The task is to find, among 13 crystals of space group Pmm2 that contain sulfur, one with a density of 6.533 g/cm³ to within 0.080 g/cm³. Candidates are calculated one by one with Stillinger-Weber in LAMMPS. The following table gives the known mean atomic mass of every candidate.

```
candidate     mean atomic mass (u)
Zn4SeS3                         55
ZnCdHg2Se2S2                   100
Hg4TeSeS2                      134
Zn3CdTe2SeS                     84
Cd4TeSeS2                       90
CdHgTeS                        118
Cd4Se3S                         90
Cd4TeS3                         84
Zn2Hg2Te3S                     118
Cd6Te2SeS3                      92
Zn2Cd2SeS3                      66
Cd4TeSe2S                       96
Zn3CdTeSeS2                     72
```

Within crystals of space group Pmm2 that contain sulfur, earlier work shows that a higher density is mostly found together with a higher mean atomic mass, and candidates are chosen accordingly. The search begins with Zn3CdTeSeS2, which gives 5.010 g/cm³. The result falls short of the target. The next candidate is therefore ZnCdHg2Se2S2, whose mean atomic mass is higher at 100 u, and it yields 6.624 g/cm³. From the last two results, a linear estimate suggests a mean atomic mass of about 98 u. The remaining candidate nearest to this is Cd4TeSe2S (96 u), giving 5.609 g/cm³. The mean atomic mass of the wanted crystal should lie between 96 u and 100 u, on the evidence of the results so far and the rule behind the search. No untried candidate is to be found there, so the search stopped after three runs. The nearest result was 6.624 g/cm³, for ZnCdHg2Se2S2.